The heat capacity at 300 K of crystals that contain tantalum: finding a suitable crystal

In this exercise, the heat capacity at 300 K of 10 crystals that contain tantalum is calculated candidate by candidate with PET-OMAD-S in UPET, until one is found at 17.39 J/(K·mol of atoms) within 0.20 J/(K·mol of atoms). The volume per atom of each candidate is known from earlier calculations and is listed in the following table.

```
candidate,volume per atom (Å³)
TiTa2C3 (Immm),10.604
TaMo2B6 (R-3m),8.768
TaP (WC type),15.452
TaCo2Ru (P4/mmm),12.526
TaInNi2 (Heusler),14.177
TaNbRu2Sb2 (P-4m2),19.131
ZrTa2C3 (I4/mmm),11.437
HfTaN2 (P-3m1),11.161
TaW2Mo (F-43m),15.990
HfTaCN (P4/mmm),11.178
```

For crystals that contain tantalum, earlier results indicate that the heat capacity at 300 K is mostly higher where the volume per atom is larger. The choice of candidate is guided accordingly.

For TaP, the first candidate, the heat capacity at 300 K is found to be 21.88 J/(K·mol of atoms).

The value lies above the target, which points to a crystal with a smaller volume per atom. For TiTa2C3, with 10.604 Å³, the result is 18.16 J/(K·mol of atoms).

A straight line through the last two results puts the target at a volume per atom of about 9.601 Å³. Of the remaining candidates, TaMo2B6 comes nearest (8.768 Å³), and it gives 17.33 J/(K·mol of atoms).

This meets the requirement, and the search is complete after three runs.